Calculations with PET-MAD-S 1.6 in UPET 0.3.1 are made for one candidate at a time, to find which of 9 indium-doped crystals that contain titanium has a substitution energy of -1.17 eV within 0.05 eV. For each candidate, the change in volume per atom from earlier calculations is shown in the table.

| candidate | crystal structure | defect | change in volume (%) |
|---|---|---|---|
| TiAl | P4/mmm | In-doped, cell of 32 atoms | 1.1 |
| TiAg | P4/nmm | In-doped, cell of 32 atoms | 0.3 |
| Ti | fcc | In-doped, cell of 27 atoms | -0.4 |
| Ti2ZnPd | P4mm | In-doped, cell of 32 atoms | 1.5 |
| HfTiNi2Sn2 | Pmn2_1 | In-doped, cell of 24 atoms | 0.1 |
| Ti3Ga | P6_3/mmc | In-doped, cell of 24 atoms | 1.9 |
| Ti3Au | Pm-3n | In-doped, cell of 32 atoms | 0.8 |
| TiN | rock salt | In-doped, cell of 32 atoms | 2.1 |
| Ti3AlC | Pm-3m | In-doped, cell of 35 atoms | 0.6 |

For indium-doped crystals that contain titanium, a larger change in volume per atom has mostly been found together with a higher substitution energy. The next candidate is chosen on this basis.

For In-doped HfTiNi2Sn2, taken first, the substitution energy is found to be 0.71 eV.

Too high a value is obtained, so the search moves to a smaller change in volume per atom. For In-doped Ti, with -0.4 %, the result is -1.15 eV.

The target value of -1.17 eV is reached with this crystal, after two runs in total.